Which of 10 crystals of three elements has a maximum zone-centre phonon frequency without LO shift of 513 cm⁻¹, within 20 cm⁻¹? To answer this, the maximum zone-centre phonon frequency without LO shift was calculated one candidate at a time using PET-OMat-S in UPET.

Earlier calculations provide the mean nearest-neighbour distance of all the candidates, and these values are collected in the following table.

<table>
<tr><th>candidate</th><th>structure</th><th>mean nearest-neighbour distance (Å)</th></tr>
<tr><td>FePdB2</td><td>Imma</td><td>2.00</td></tr>
<tr><td>AlIn5P6</td><td>P3m1</td><td>2.52</td></tr>
<tr><td>HfNiF6</td><td>Fm-3m</td><td>2.00</td></tr>
<tr><td>TaNb4N5</td><td>I4/mmm</td><td>2.19</td></tr>
<tr><td>CrNiTe2</td><td>R3m</td><td>2.53</td></tr>
<tr><td>GePbBr4</td><td>C2/m</td><td>3.03</td></tr>
<tr><td>Li3PS4</td><td>I-42m</td><td>2.21</td></tr>
<tr><td>Fe2CoNi</td><td>Pmm2</td><td>2.45</td></tr>
<tr><td>TaCr4C5</td><td>R-3m</td><td>2.07</td></tr>
<tr><td>Si3Pb2C5</td><td>P3m1</td><td>1.99</td></tr>
</table>

Previous results for crystals of three elements reveal a tendency for a larger mean nearest-neighbour distance to accompany a lower maximum zone-centre phonon frequency without LO shift, and the candidates were chosen with this in mind.

1. Starting with AlIn5P6, the maximum zone-centre phonon frequency without LO shift comes out as 423 cm⁻¹.
2. The result is too low, which points to a smaller mean nearest-neighbour distance. The next candidate is therefore Fe2CoNi, with a mean nearest-neighbour distance of 2.45 Å, and it gives 282 cm⁻¹.
3. This does not fit the rule of thumb, since the result for Fe2CoNi is further from the target, which means that more than the mean nearest-neighbour distance is involved, and the search continues. Because the last result is too low, TaNb4N5 was taken next, as its mean nearest-neighbour distance of 2.19 Å is smaller, and the calculation gives 567 cm⁻¹.
4. Drawing a straight line through the last two results, the target would be reached at a mean nearest-neighbour distance of about 2.24 Å, so the nearest remaining candidate, Li3PS4 (2.21 Å), was calculated next and gives 518 cm⁻¹.

That is within the tolerance, which identifies this crystal as the one being searched for.